At what share of Sc replaced by Bi does Sc2GeTe2Se2 (Pmm2) reach a volume per atom of 30.65 Å³, within 0.30 Å³? I addressed this with a series of MACE-MPA-0 calculations in MACE 0.3.16. Calculations can be carried out only at the following settings: 0, 25, 50, 75 and 100 %.

I started the search at 100 %, which gave 32.07 Å³. Starting from an extreme setting gave a value that was too high. With every remaining setting on one side, 50 % was tried next, and the result was 29.71 Å³.

A straight line through the last two runs reaches the target at about 70 %. The nearest available setting is 75 %, which gave 30.79 Å³. The result agrees with the target within the tolerance, and the search was complete after three runs.